**Finding a specified band gap among crystals of space group Pm**

Which of 15 crystals of space group Pm has a band gap of 2.2 eV, within 0.1 eV? We answer this by calculating one candidate at a time with PBEsol in Quantum ESPRESSO. The table below lists the mean nearest-neighbour distance of each candidate, known from earlier calculations.

<table>
<tr><th>candidate</th><th>mean nearest-neighbour distance (Å)</th></tr>
<tr><td>ScNbNi2</td><td>2.59</td></tr>
<tr><td>Si2Ge3SnN8</td><td>1.80</td></tr>
<tr><td>Pb2SeSO6</td><td>1.81</td></tr>
<tr><td>AlIn7AsP7</td><td>2.50</td></tr>
<tr><td>TiNb2WO8</td><td>1.98</td></tr>
<tr><td>Al5NiCuRu3</td><td>2.52</td></tr>
<tr><td>MgZn2CdSe4</td><td>2.48</td></tr>
<tr><td>Pd4Si3Ge</td><td>2.44</td></tr>
<tr><td>TaNb2VSe10</td><td>2.40</td></tr>
<tr><td>In3P2N</td><td>2.32</td></tr>
<tr><td>Al3GaSb2As2</td><td>2.50</td></tr>
<tr><td>BaPbC2S2N2Cl2</td><td>1.96</td></tr>
<tr><td>Pt3Ir5WMo7</td><td>2.69</td></tr>
<tr><td>MgZnCd2O4</td><td>2.02</td></tr>
<tr><td>Al2GaAsN4</td><td>1.91</td></tr>
</table>

Among crystals of space group Pm, a larger mean nearest-neighbour distance mostly goes with a smaller band gap, as earlier results show. We use this to choose which candidate to calculate.

We start with TaNb2VSe10 and obtain a band gap of 0.0 eV. Since we are below the target, we move to a smaller mean nearest-neighbour distance. Si2Ge3SnN8, at 1.80 Å, gives 2.2 eV. This crystal is therefore the one we were looking for, and the search ends after two runs.